Tuning the in-plane stress of CdTe (zinc blende) by biaxial strain in the (110) plane

The question is at which biaxial strain in the (110) plane the in-plane stress of CdTe (zinc blende) reaches 0.37 GPa, to within 0.07 GPa. We answer it by calculation with PBEsol in GPAW. We should keep in mind that runs can only be made at the following settings: -1, -0.5, +0.5 and +1 %.

At −1 %, the starting point, the result is −0.68 GPa. The value so far is too low. Since more stretching needs more tensile stress, the next setting should lie on the side this indicates, and so we take +0.5 %, which gives 0.34 GPa. This result is within the tolerance, so the search is finished.